**Determination of the strain along [0001] under uniaxial stress at which Ag (hcp) attains a target uniaxial stress**

The question addressed was at which strain along [0001] under uniaxial stress the uniaxial stress of Ag (hcp) attains 1.1 GPa, within 0.1 GPa. It was answered by PBE calculations performed with GPAW. Runs are available at -1, -0.5, +0.5 and +1 % only.

The first run, at -0.5 %, gave -0.6 GPa. A value that is too low has been obtained up to this point. Since more stretching needs more tensile stress, the setting +1 % is selected next, and the result is 1.1 GPa. This lies within the tolerance, and the search is ended.